Using MACE 0.3.16 with MACE-MPA-0, a series of runs for SiO2 (P4_12_12) was made to locate the share of Si replaced by C that gives a volume per atom of 9.123 Å³ to within 0.300 Å³. Runs are restricted to 0, 25, 50 and 75 %.

The search begins at 0 %, where the result is 15.508 Å³. At the outermost setting the value already exceeded the target, which leaves settings on one side only. Of these, 25 % is run next, with a result of 12.335 Å³. The linear estimate based on the last two runs is about 50 %. Running at the nearest available setting, 50 %, yields 10.626 Å³. A linear estimate from the last two points puts the target near 72 %, so the next run is at 75 %, the closest available setting. It yields 9.141 Å³. With 9.141 Å³ at 75 %, the target is met after four runs.